# Choice of strain along [001] under uniaxial stress for a target volume per atom in YZn (CsCl type)

This entry determines, by LDA calculations in GPAW, the strain along [001] under uniaxial stress at which YZn (CsCl type) attains a volume per atom of 20.93 Å³ within 0.02 Å³. For this question I am restricted to runs at -3, -1.5, 0, +1.5 and +3 %.

Beginning with -1.5 %, I get 20.77 Å³. So far the result is too low. It is known that stretching a crystal usually gives it more volume. This points me to 0 %, and that run gives 20.86 Å³. A linear estimate from the last two runs puts the target near +1.2 %. I run at +1.5 %, the closest available setting, and get 20.94 Å³. The result falls inside the tolerance, and I stop the search at this point.